I looked for a crystal among 12 crystals of space group P4/mmm with a density of states near the Fermi level of 0.29 states/eV per atom, within 0.05 states/eV per atom, calculating the density of states near the Fermi level for one candidate at a time with MS2 in GPAW.

Each candidate's mean nearest-neighbour distance was already available from earlier calculations. I list them here.

```
candidate	mean nearest-neighbour distance (Å)
Al2Ru	2.53
TiCo2Ir	2.58
NbSF2	2.11
TaPt	2.78
Al2Pt	2.57
CoPt	2.65
BaFe2PbO6	2.10
TaRh	2.78
PdPt	2.75
ZnNiCu2	2.50
VIr	2.65
PtRh	2.72
```

I picked the next candidate using a trend seen in earlier results for crystals of space group P4/mmm, where those with a larger mean nearest-neighbour distance mostly also have a higher density of states near the Fermi level.

1. For the first candidate, CoPt, the calculation gives 0.72 states/eV per atom.
2. The value is above the target. Moving to a smaller mean nearest-neighbour distance, I calculated ZnNiCu2, whose mean nearest-neighbour distance is 2.50 Å, and found 0.27 states/eV per atom.

With this result, the crystal meets the target value 0.29 states/eV per atom, and no further candidates were needed.